Au2SnPbO4 (P-3m1): volume per atom controlled by pressure

Target: a volume per atom of 16.6 Å³ ± 0.1 Å³ for Au2SnPbO4 (P-3m1). Setting varied: pressure. Method: MACE-MPA-0, run in MACE. Only the settings 0, 2.5, 5 and 10 GPa are available for runs.

Starting at 0 GPa, the result is 17.1 Å³. So far the value is too high, and pressure lowers the volume per atom. Hence the next run uses 5 GPa. Result: 16.2 Å³. A linear estimate from the last two runs gives about 2.8 GPa. The next run uses the nearest setting, 2.5 GPa, and gives 16.6 Å³. This matches the target of 16.6 Å³ within the tolerance, so the search ends after three runs.